Calculations in VASP 6.6.1 with PBE are used here. They should find the volume per atom at which PbS2 (fluorite) reaches a pressure of -0.9 GPa, within 0.3 GPa. Only a limited set of settings is available. It consists of 22.788, 22.819, 24.956, 25.407, 25.476, 25.522, 26.074 and 26.515 Å³.

First try: 25.522 Å³. This gives 0.8 GPa. Here the result is too high. It is known that a smaller volume means a higher pressure. Following this, we try 26.074 Å³. It yields 0.0 GPa. The linear estimate from the last two runs is 26.695 Å³. Nearest to that is 26.515 Å³, which gives -0.8 GPa. Close enough. The target of -0.9 GPa is reached, and the search ends after three runs.

The table below lists every run described above, in the order in which it was made.

```
volume per atom (Å³)  pressure (GPa)
25.522                           0.8
26.074                           0.0
26.515                          -0.8
```